# Matching the minimum direct gap of PtSn2Se3S3 (Cm) to a target by changing the biaxial strain in the (001) plane

This section finds the biaxial strain in the (001) plane that gives PtSn2Se3S3 (Cm) a minimum direct gap of 1.29 eV. The tolerance is 0.01 eV. r2SCAN+rVV10 calculations in VASP are used. Only the settings 0, +0.8, +1.6 and +2.4 % can be used.

The first run, at 0 %, gives 1.43 eV.

The starting setting was at the edge of the range, and its value is too high. So the search can only move one way. Next is +0.8 %, with a result of 1.42 eV.

The step helped but was not enough. A run further on, at +1.6 %, gives 1.36 eV.

A linear estimate from the last two runs puts the target near +2.53 %. We run at +2.4 %, the closest setting, and get 1.29 eV.

This is within the tolerance, so the search ends.